Task: among 13 crystals of three elements, find one with a minimum direct gap of 1.73 eV (tolerance 0.20 eV). Method: PBE+D3, in GPAW, one candidate per run. The formation energy of each candidate is known from earlier calculations:

```
candidate	formation energy (eV/atom)
SiP2O7 (P6_3/m)	-2.250
Ga3As2P (Imm2)	-0.378
LiHO (R3m)	-1.542
MgSiN2 (R3m)	-0.883
ZnCdTe2 (P3m1)	-0.406
SnSeS (C2/m)	-0.428
GaInS2 (P-6m2)	-0.657
MgGeN2 (R3m)	-0.439
Al2GaAs3 (I-4m2)	-0.438
CsSnI3 (cubic perovskite)	-1.253
AlInO3 (R32)	-2.242
AlGa4P5 (Imm2)	-0.474
Al2SbAs (P3m1)	-0.278
```

Earlier results for crystals of three elements show that those with a higher formation energy mostly have a smaller minimum direct gap. This guides the choice among the candidates. First candidate: Ga3As2P, with a minimum direct gap of 0.69 eV. Since the last result is too low, the next candidate has a lower formation energy: MgSiN2, at -0.883 eV/atom, giving 1.56 eV. The target is 1.73 eV, and this crystal meets it. Total: two runs.